This section searches 13 crystals that contain hafnium for a Young's modulus of 55.53 GPa, with a tolerance of 9.00 GPa. The Young's modulus is calculated for each candidate in turn, with PET-OMat-S in UPET. Earlier calculations provide the mean nearest-neighbour distance for all candidates, shown in the table.

```
candidate        structure  mean nearest-neighbour distance (Å)
HfTaNbVO8             Cmm2                               2.0142
Hf4Si4P2ICl           I4mm                               2.6792
Zr2Hf4Ni3Pt3Ge6       Pmm2                               2.5960
ZrHf4CN4               R3m                               2.2651
ZrHf2TiC2N2           P3m1                               2.2547
ZrHf2Ti3C2N4          Amm2                               2.1660
Hf4TlSn2              Cmmm                               2.8868
Zr3Hf3N8              R-3m                               2.1317
Hf2TiNb2N5             R3m                               2.1969
Hf2TiMo            Heusler                               2.9105
Zr2HfNbSi4              Pm                               2.5753
HfNb3Si4                Pm                               2.5351
Hf2VMn4W              R-3m                               2.6171
```

Earlier results for crystals that contain hafnium show that those with a larger mean nearest-neighbour distance mostly have a lower Young's modulus. This guides the choice of the next candidate.

First, Zr2HfNbSi4 is calculated. Its Young's modulus is 237.22 GPa. That is too high, so a crystal with a larger mean nearest-neighbour distance comes next: Hf2TiMo, whose mean nearest-neighbour distance is 2.9105 Å. It gives 61.15 GPa. This crystal is the one that was looked for, so the search ends after two runs.